### A target volume per atom for ZnSe (zinc blende) and the share of Zn replaced by Cd that yields it

The volume per atom of ZnSe (zinc blende) depends on the share of Zn replaced by Cd. We look for the share of Zn replaced by Cd that gives 24.0 Å³, within 0.3 Å³. For this we run LDA calculations in ABINIT 10.8.3. The runs are limited to 0, 25, 50, 75 and 100 %.

We start at 100 %. The result is 27.1 Å³.

The first run used the setting at one end of the range, and its result was too high. Only settings on one side of it are left. The next run uses 75 %. It gives 25.6 Å³.

A straight line through the last two runs reaches the target at about 48 %. The nearest available setting is 50 %. It gives 24.2 Å³.

The value lies within the tolerance. We stop after three runs.